The task is to determine the biaxial strain in the (11-20) plane that brings the in-plane stress of AlInCdO4 (R3m) to -1.7 GPa within 0.4 GPa. All runs use PBEsol in VASP 6.6.1. The set of permitted settings is -1.6, -0.8, +0.8 and +1.6 %. Runs outside this set are not possible.

Run 1 at -1.6 %: -3.7 GPa.

The current value is too low. Since more stretching needs more tensile stress, the next run uses +0.8 %. It gives 1.9 GPa.

Drawing a straight line through the last two points puts the target near -0.74 %. The run at -0.8 %, the closest available setting, gives -1.9 GPa.

This is within tolerance of the target, and the search ends.